The search covers 12 point defects in crystals that contain aluminium. Target: a gap between filled and empty levels of 2.5 eV, tolerance 0.2 eV. Each candidate is calculated separately with HSE06 in the unnamed plane-wave code. Change in volume per atom for each candidate, from earlier calculations:

\begin{tabular}{lrrr}
\hline
candidate & crystal structure & defect & change in volume (\%) \\
\hline
ZnAlNO & Pca2\_1 & As-doped, cell of 32 atoms & 5.2 \\
AlBiO3 & R3c & Ge-doped, cell of 40 atoms & 0.5 \\
Al4SeC2S & I-4 & Cl-doped, cell of 64 atoms & -0.3 \\
Al2O3 & R-3c & Bi-doped, cell of 70 atoms & 3.1 \\
AlCdBiTe & R3m & Se-doped, cell of 28 atoms & -1.4 \\
Sr2NbAlO6 & Fm-3m & S-doped, cell of 40 atoms & 4.3 \\
MgAl2O4 & Cmcm & P-doped, cell of 70 atoms & 3.0 \\
AlN & wurtzite & Br-doped, cell of 72 atoms & 2.8 \\
ScZn3AlO6 & R3m & Ga-doped, cell of 44 atoms & 0.6 \\
BaLaAlS4 & P2\_1/m & Sn-doped, cell of 28 atoms & 2.7 \\
AlAg2BS4 & I-4 & Ga-doped, cell of 40 atoms & 2.8 \\
NbAlO4 & C2/m & 16.7\% Ga & 1.0 \\
\hline
\end{tabular}

Among point defects in crystals that contain aluminium, change in volume per atom and gap between filled and empty levels mostly rise together in earlier results: a larger change in volume per atom goes with a larger gap between filled and empty levels. The search uses this.

First run: Se-doped AlCdBiTe, giving 0.6 eV.

The last value is too low. Moving to a larger change in volume per atom, the next candidate is Ge-doped AlBiO3, with 0.5 %. It gives 0.0 eV.

The rule of thumb fails for Ge-doped AlBiO3, whose result moved away from the target. The change in volume per atom is not the sole influence. Further candidates follow. Since the value falls short of the target, Br-doped AlN is chosen next for its larger change in volume per atom of 2.8 %. Result: 0.1 eV.

To raise the value, a crystal with a larger change in volume per atom is taken: As-doped ZnAlNO, at 5.2 %. Its result is 2.6 eV.

This is the crystal sought, and the search ends.